# Setting biaxial strain in the (010) plane for a target density in SiGe4 (Imma)

This entry seeks the biaxial strain in the (010) plane at which SiGe4 (Imma) has a density of 4.61 g/cm³. A deviation of 0.01 g/cm³ is accepted. The runs use PBE in CP2K. Each run must use one of the settings -2.25, -1.5, -0.75 and 0 %.

Run one is at 0 %. It gives 4.56 g/cm³. The value so far is too low. It is known that stretching a crystal usually lowers its density. The next setting is chosen on the side this points to. That setting is -0.75 %. It gives 4.61 g/cm³. This lies within the tolerance, and the search ends.